Search across 11 crystals that contain tungsten. Target Debye temperature: 540.41 K ± 10.00 K. Each candidate is run with SevenNet-l3i5 in SevenNet 0.13.0.

For each candidate, volume per atom is already known from earlier calculations:

| candidate | structure | volume per atom (Å³) |
|---|---|---|
| WN | wurtzite | 11.948 |
| TaWC | R3m | 13.525 |
| Ru3WO8 | Immm | 11.199 |
| VWGe | I4mm | 14.636 |
| WSiC2 | Pm | 11.655 |
| ZnAlW2 | P4/mmm | 15.188 |
| WSiGe | I4mm | 14.497 |
| TaWMo2 | F-43m | 16.488 |
| NbW2C3 | Cm | 10.808 |
| VWN | R3m | 11.449 |
| WMo2C3 | P-6m2 | 10.527 |

Among crystals that contain tungsten, earlier results link a larger volume per atom to a lower Debye temperature in most cases. The search uses this to pick the next candidate.

Run 1, TaWMo2: 243.89 K.

This lies below the target. A crystal with a smaller volume per atom is tried next: VWN, at 11.449 Å³. The result is 270.78 K.

Result too low. Next candidate NbW2C3, volume per atom 10.808 Å³, smaller than before. Result 545.61 K.

Match found after three runs: this is the crystal that was sought.